## Finding the pressure that gives Ca (fcc) a chosen density of states near the Fermi level

The task is to find the pressure at which Ca (fcc) has a density of states near the Fermi level of 1.256 states/eV per atom. A result within 0.010 states/eV per atom counts. We use PBEsol in VASP. The answer must come from the settings we can actually run. Those are 0, 1, 2 and 4 GPa, and only those.

We begin with a run at 0 GPa. It returns 1.288 states/eV per atom. We started at the extreme setting. The value was too high. So we can only move in one direction, and 2 GPa comes next. It gives 1.200 states/eV per atom. Fit a straight line to the last two points. The target falls at roughly 0.7 GPa. So we run at 1 GPa, the nearest setting. We get 1.249 states/eV per atom. The result lies within the tolerance. The search is over after three runs.